The question here is at which share of S replaced by Se the lattice parameter a of Cd2TeS (P3m1) reaches 4.3221 Å, within 0.0060 Å. Calculations with PBEsol in SIESTA are used to answer it. Calculations are available only at the following settings: 0, 25, 50, 75 and 100 %.

Starting at 50 %, the result is 4.3788 Å. The value is too high, and the direction to move is not yet known, so a second run follows at 25 %. It yields 4.3498 Å. Drawing a straight line through the two most recent results, the target lies at roughly 1 %. At the nearest setting, 0 %, the result is 4.3215 Å. This is close enough to 4.3221 Å to end the search, which took three runs in total.